I want to find which of 12 crystals of space group C2/m that contain silicon has a maximum zone-centre phonon frequency without LO shift of 395.92 cm⁻¹, within 20.00 cm⁻¹. I calculate the maximum zone-centre phonon frequency without LO shift for one candidate at a time with MACE-MPA-0 in MACE. Here is the volume per atom of each candidate, as known from earlier work:

| candidate | volume per atom (Å³) |
|---|---|
| Mg2SiSn2O8 | 11.8 |
| HgSiO3 | 12.2 |
| Pt4SiGe | 15.8 |
| Si3CO8 | 8.1 |
| Co2NiPtSi8 | 13.9 |
| VW2Si6 | 13.3 |
| ZrSiSn2O8 | 11.5 |
| SiGe3Sn2N8 | 11.0 |
| Pd2W3Si4 | 14.1 |
| Pt2W3Si4 | 14.4 |
| ZrTiCo4Si4 | 13.3 |
| Pd4SiGe | 15.2 |

For crystals of space group C2/m that contain silicon, earlier results suggest that when the volume per atom is larger, the maximum zone-centre phonon frequency without LO shift is mostly lower. That guides my next pick.

1. Starting with HgSiO3, I get a maximum zone-centre phonon frequency without LO shift of 798.12 cm⁻¹.
2. The result is above the target, so I picked Pt4SiGe, with a larger volume per atom of 15.8 Å³. Result: 352.76 cm⁻¹.
3. The last two results point, along a straight line, to a volume per atom near 15.5 Å³. I ran Pd4SiGe, whose volume per atom is 15.2 Å³, and got 295.95 cm⁻¹.
4. I expected Pd4SiGe to come closer, but it moved away. The volume per atom does not tell the whole story. To bring the value up I chose Pt2W3Si4, whose volume per atom of 14.4 Å³ is smaller. Its result is 343.89 cm⁻¹.
5. That falls short, so I went to a smaller volume per atom with Co2NiPtSi8 (13.9 Å³): 357.53 cm⁻¹.
6. That is too low, so next is a crystal with a smaller volume per atom: VW2Si6, at 13.3 Å³. It gives 392.18 cm⁻¹.

This is within tolerance, so the search ends here after six runs.